Finding the biaxial strain in the (0001) plane at which AlIn2Sb2As (P3m1) reaches a target strain normal to the plane

Here the task is to tune the biaxial strain in the (0001) plane until the strain normal to the plane of AlIn2Sb2As (P3m1) is -1.0 %, within 0.1 %. The runs are done with PBEsol in VASP. The available runs cover -1.6, -0.8, +0.8 and +1.6 %, and no other settings.

The calculation at -0.8 % comes out at 0.5 %. We move to +1.6 %, since the value so far is too high and a crystal that is stretched in a plane usually gets thinner across it. This run gives -1.0 %. That is close enough to the target of -1.0 %, and we stop after two runs.